# Choosing the thickness of a film with (110) faces at which ScCu (CsCl type) attains a required mean nearest-neighbour distance

We want the thickness of a film with (110) faces at which ScCu (CsCl type) has a mean nearest-neighbour distance of 2.732 Å, within 0.006 Å. To find it, runs are made with PBE in Quantum ESPRESSO 7.5. The choice of settings is limited to 4.6, 9.2, 13.8 and 18.5 Å, and no further values can be calculated.

The first run, at 4.6 Å, gives 2.611 Å.

With the first run already at an end of the range and its value too low, there was just one direction left to go. Moving that way to 13.8 Å gave 2.711 Å.

The last step helped but did not reach the target. The next run, further along at 18.5 Å, gives 2.733 Å.

The value lies inside the tolerance, so the search finishes with three runs.